For K3As (Fm-3m), the aim was to find the biaxial strain in the (110) plane at which the volume per atom came to 32.2 Å³, to within 0.1 Å³. This was done by calculations with PBEsol, using VASP 6.6.1. Calculations could be performed at -1, 0, +1 and +2 %, and at these settings alone.

The search began at +2 %, where the value came out at 33.4 Å³. So far the result had been too high. It is known that stretching a crystal usually gives it more volume. The search therefore moved to 0 %, and this gave 32.4 Å³.

Since the last step had moved toward the target without reaching it, the search went on to -1 %. This gave 31.9 Å³. Although the target of 32.2 Å³ lay between the results of the adjacent settings -1 % and 0 %, neither result fell within the tolerance. 0 % came closest, giving 32.4 Å³. Interpolating linearly between the two results, the target would have been reached at about -0.4 %.